### Screening of crystals that contain aluminium by bulk modulus

Of 10 crystals that contain aluminium, the one whose bulk modulus equals 171.86 GPa to within 3.00 GPa is to be identified. Calculations are done singly, with HSE06 using the unnamed plane-wave code.

Earlier calculations provide the mean nearest-neighbour distance for every candidate, as given in the following table.

```
candidate  structure  mean nearest-neighbour distance (Å)
AlGa2Co2       P-3m1                                 2.40
NbAl5Ni4      P4/mmm                                 2.51
AlInSe2       P4/mmm                                 2.82
Al2CoNi      Heusler                                 2.49
TiAl5Rh       P4/mmm                                 2.57
Ti3AlC         Pm-3m                                 2.24
NbAl5Ni2      I4/mmm                                 2.48
Al3Au5          Cmmm                                 2.72
Al2Ru           Fddd                                 2.56
NbAl5Co4      P4/mmm                                 2.48
```

Among crystals that contain aluminium, a larger mean nearest-neighbour distance has in earlier results mostly gone with a lower bulk modulus, and the selection is made accordingly.

The search began with NbAl5Ni4. Its bulk modulus came out as 168.68 GPa. Too low. Following the rule of thumb, Al2CoNi was chosen next for its smaller mean nearest-neighbour distance of 2.49 Å, and it gave 151.58 GPa. Against expectation, Al2CoNi gave a result further from the target. The mean nearest-neighbour distance does not account for everything, and the search goes on. As the value is too low, the search moved to a smaller mean nearest-neighbour distance, choosing AlGa2Co2 (2.40 Å). The calculation gave 157.15 GPa. As the value is too low, the search moved to a smaller mean nearest-neighbour distance, choosing Ti3AlC (2.24 Å). The calculation gave 171.29 GPa. The result matches the target of 171.86 GPa, so this is the crystal that was looked for. The search took four runs.